Setting the minimum optical phonon frequency of MoSi2 (I4/mmm) by adjusting the pressure

Using r2SCAN in VASP 6.6.1, we look for the pressure that brings the minimum optical phonon frequency of MoSi2 (I4/mmm) to 295 cm⁻¹, within 1 cm⁻¹. Only the settings 0, 1.5, 3 and 6 GPa are available for runs.

The first run, at 1.5 GPa, gives 283 cm⁻¹. The value is too low, but one run alone does not tell us which way to move. A second run at 0 GPa gives 279 cm⁻¹. From a straight line through the last two runs, the target should lie near 6.0 GPa. A run at 6 GPa, the nearest setting on offer, gives 295 cm⁻¹. This meets the target of 295 cm⁻¹ within the tolerance, so no further runs are needed.